# Matching a target minimum direct gap within crystals that contain arsenic

Which of 11 crystals that contain arsenic has a minimum direct gap of 0.49 eV within 0.04 eV? The minimum direct gap is calculated with LDA in GPAW, one candidate at a time. The formation energy of each candidate, known from earlier calculations, is listed below.

```
candidate   structure  formation energy (eV/atom)
Al2GaAs2P       I-4m2                     -0.4574
Cs2MgAsI         Ima2                     -0.9497
Al2In2As3P         Pm                     -0.3531
AlAs         P4_2/mnm                     -0.3956
Al4AsP3          Amm2                     -0.5701
AlBAsN           P3m1                     -0.7042
GaAlAs2          P3m1                     -0.3823
AlGaIn2As4      P-42m                     -0.2867
InAsO4         I4_1/a                     -1.6640
SrLiAs          P-6m2                     -0.9923
Al2BAs3          P3m1                     -0.1137
```

Earlier results for crystals that contain arsenic show that those with a higher formation energy mostly have a smaller minimum direct gap, which guides the choice. For the first candidate, InAsO4, the minimum direct gap is 1.69 eV. The value exceeds the target, so Al2GaAs2P, with a higher formation energy of -0.4574 eV/atom, comes next and gives 1.36 eV. This is too high, so a crystal with a higher formation energy follows: Al2BAs3 (-0.1137 eV/atom), which gives 0.50 eV. This is the crystal sought, and the search ends.